### Zn2Cd2TeS3 (P3m1): ionisation energy against thickness of a film with (11-20) faces

Goal: the thickness of a film with (11-20) faces where Zn2Cd2TeS3 (P3m1)'s ionisation energy comes to 6.0 eV, within 0.1 eV. Calculations are done with PBEsol in the unnamed plane-wave code. We can run the calculation at 4, 6.1, 8.1 and 10.1 Å only.

At 10.1 Å, the first run gives 5.2 eV. Run one used an end setting and came out too low. That leaves settings on one side only. Next is 8.1 Å, which gives 5.4 eV. This moved toward the target, but not far enough. The next run is at 6.1 Å. It gives 5.6 eV. The last step went the right way, but not far enough. The next run is at 4 Å, further on. It gives 6.0 eV. The result is close enough to 6.0 eV. The search ends after four runs.